Looking for the biaxial strain in the (001) plane that puts the volume per atom of CuW (P4/mmm) at 13.37 Å³ to within 0.02 Å³, using PBEsol calculations in VASP. The available settings are limited to -3, -2, -1 and 0 %, and the answer must be sought among these.

We started at 0 % and got 13.59 Å³.
The value so far is too high. Since stretching a crystal usually gives it more volume, the next run uses -1 %, which gives 13.52 Å³.
Going by a linear estimate, about -3.1 %. The nearest setting is -3 %, giving 13.32 Å³.
The results at -3 % and -1 % fall on either side of the target, so we picked -2 % in between: 13.43 Å³.
So the available settings skip over the target: -3 % and -2 % are adjacent, their results straddle 13.37 Å³, and both are outside the tolerance. Closest is -3 % at 13.32 Å³. Linear interpolation between them suggests about -2.5 %.